At which pressure does the mean nearest-neighbour distance of Zr2HfSiC4 (P3m1) reach 2.0560 Å, within 0.0020 Å? Calculations with PBEsol in VASP answer this. Runs are available only at 0, 2.5, 5 and 10 GPa.

At 0 GPa, the starting value is 2.0655 Å. With the value too high and given that pressure usually brings the atoms closer together, the search continues at 2.5 GPa: 2.0555 Å. This lies close enough to the target of 2.0560 Å, and the search is complete after two runs.